**Required biaxial strain in the (001) plane for a target density in TiTaAl6 (Cmmm)**

We need the biaxial strain in the (001) plane that brings the density of TiTaAl6 (Cmmm) to 5.60 g/cm³, within 0.03 g/cm³. Runs are made with LDA in GPAW 26.7.0. The run grid is fixed at -3, -1.5, 0, +1.5 and +3 %. Points between these settings cannot be run.

The first run is at 0 %. It gives 5.33 g/cm³. The value so far is too low. Since stretching a crystal usually lowers its density, the next setting is −3 %. It gives 5.62 g/cm³. This falls within the tolerance, and the search is done.